For RuP2 (Pnnm), the pressure was sought at which the calculated volume per atom equals 14.12 Å³ within 0.04 Å³. All runs used PBEsol in SIESTA. Runs are restricted to 0, 4, 8 and 12 GPa.

The first run, at 0 GPa, gives 14.40 Å³.

Given that pressure lowers the volume per atom, and that the value so far is too high, the next setting is 4 GPa. It gives 14.13 Å³. This lies within the tolerance, so the search ends here.